# A search over biaxial strain in the (0001) plane for a target maximum zone-centre phonon frequency without LO shift of ZrHfS4 (P-3m1)

We want to find the biaxial strain in the (0001) plane at which the maximum zone-centre phonon frequency without LO shift of ZrHfS4 (P-3m1) reaches 311 cm⁻¹, within 2 cm⁻¹. To answer this, we run calculations with PBE+D3(BJ) in VASP 6.6.1. For this question, the available settings are 0, +1.5, +3 and +4.5 %, and we cannot compute any values in between.

The first run, at 0 %, gives 346 cm⁻¹. I start at one end of the range, and the result is too high. This leaves settings on one side only. With +3 %, the value becomes 322 cm⁻¹.

From a linear estimate based on the last two runs, we expect the target near +4.4 %. We run at +4.5 %, the closest available setting, and obtain 311 cm⁻¹. The result falls within the tolerance, so no further run is needed.